Finding a target Debye temperature among crystals of four elements

Calculations with PET-OMat-S in UPET are used to identify which of 11 crystals of four elements reaches a Debye temperature of 182.7 K, within 10.0 K, by taking the candidates one at a time.

Each candidate's mean atomic mass, known beforehand, appears in the table that follows.

\begin{tabular}{lr}
\hline
candidate & mean atomic mass (u) \\
\hline
Al2Ga2AsP3 (Fmm2) & 45.16 \\
AlInSbP (R3m) & 73.63 \\
LaAlFe2O6 (R3) & 37.36 \\
Ga3InHg2Se8 (C2) & 96.92 \\
La2Pt2SiGe (Pmm2) & 128.12 \\
InCuAgPd (P3m1) & 98.16 \\
Ta2W3MoN6 (P3m1) & 91.12 \\
MgPb2Se2S (P-3m1) & 104.78 \\
Al3GaInSb5 (Pm) & 87.43 \\
InCuAu2Sn4 (P2/m) & 130.89 \\
AlB3As2P2 (Fmm2) & 33.90 \\
\hline
\end{tabular}

The choice of candidates is guided by what earlier results show for crystals of four elements, namely that those with a higher mean atomic mass mostly have a lower Debye temperature.

We start with InCuAgPd, for which the calculation gives 207.0 K. Since the value lies above the target, we turn to a crystal with a higher mean atomic mass, namely MgPb2Se2S with 104.78 u, and obtain 220.7 K. The result for MgPb2Se2S moved away from the target, against the rule of thumb, so the mean atomic mass is clearly not all that counts. The search continues nonetheless. Being above the target, the result points toward a higher mean atomic mass, so we calculate La2Pt2SiGe (128.12 u) and find 184.8 K. After three runs, La2Pt2SiGe gives 184.8 K and so satisfies the target of 182.7 K.